**Matching of a target minimum direct gap within a set of crystals that contain tin**

Which of 13 crystals that contain tin has a minimum direct gap of 3.0 eV, to within 0.1 eV, is determined by calculating one candidate after another with G0W0@PBE in VASP. The crystal structures were relaxed beforehand with rev-vdW-DF2.

The table below summarizes the mean atomic mass of each candidate, which does not need to be calculated.

```
candidate           mean atomic mass (u)
PtSnP2Se6 (C2)                     84.96
Ge2Sn2Te3Se (Pm)                  105.56
SnC (P-6m2)                        65.36
Sn3Se5S (P3m1)                     87.01
SnPbO2 (P4mm)                      89.48
GeSnO2 (P4mm)                      55.83
PtSn2Se2S4 (P-3m1)                 79.85
Sn2SeS (P2_1/m)                    87.11
SnSe2 (CdI2 type)                  92.22
BaSnO2 (P4/nmm)                    72.01
MgGeSn2O4 (Cm)                     49.79
CdGeSn2O4 (Cm)                     60.81
Ge3SnSe4 (Pm)                      81.56
```

For crystals that contain tin, a higher mean atomic mass has been found in earlier results to go mostly with a smaller minimum direct gap, and the selection was guided accordingly. The calculation for PtSn2Se2S4, chosen as the first candidate, gives 1.7 eV. As the value falls short of the target, a candidate with a lower mean atomic mass is chosen, namely GeSnO2 (55.83 u), which yields 2.7 eV. A crystal with a lower mean atomic mass is required because the result lies below the target. MgGeSn2O4, with a mean atomic mass of 49.79 u, is calculated next and gives 3.0 eV. This is within the tolerance of the target, 3.0 eV, and this crystal is therefore identified as the one sought. The search ended after three runs.